The task is to find the pressure at which LiAgSi2B2 (P-3m1) has a lattice parameter c of 7.908 Å, within 0.020 Å, using PBE calculations in GPAW. The search is confined to 0, 1.5, 3, 4.5 and 6 GPa, as these are the only settings at which runs can be made.

To begin with, a calculation at 0 GPa yields 8.005 Å. The result so far is too high, and physics points the way: pressure usually shortens the lattice parameters. Moving accordingly to 1.5 GPa gives 7.902 Å. With that, the target of 7.908 Å is met within the tolerance after two runs.